Screening films with (010) faces that contain sulfur for a set value of electron affinity

We look for a crystal among 10 films with (010) faces that contain sulfur with an electron affinity of 3.04 eV, to within 0.06 eV. Each run covers one candidate, with PBE in CP2K 2026.2.

Known band gap of the candidates, from earlier calculations:

```
candidate,crystal structure,film,band gap (eV)
Pb5SeS4(010),C2/m,4.3 Å,1.7
BaSrSn2S4(010),–,"12 Å, Sr at the surface",1.7
Li2ScBiS4(010),C2/m,9.5 Å,1.2
Sb2As2Te3S3(010),C2/m,8.0 Å,1.2
BaCaSn2S4(010),–,"12 Å, Ca at the surface",1.8
Zn6Se5S(010),Cm,6.0 Å,2.0
BaSnS2(010),–,"12 Å, Ba at the surface",1.8
Ge5Te4S(010),Cm,8.3 Å,0.9
Pb5TeS4(010),C2/m,4.3 Å,1.6
Ge5Te3SeS(010),Cm,6.2 Å,0.8
```

The choice is guided by earlier results for films with (010) faces that contain sulfur: there, a larger band gap mostly means a smaller electron affinity. Starting with Sb2As2Te3S3(010), we obtain an electron affinity of 3.75 eV. Above target. The next candidate, Pb5TeS4(010), has a larger band gap of 1.6 eV and gives 3.18 eV. Too high. We move to a larger band gap and take Pb5SeS4(010) (1.7 eV), which gives 3.06 eV. This is the crystal that was looked for, and the search ends.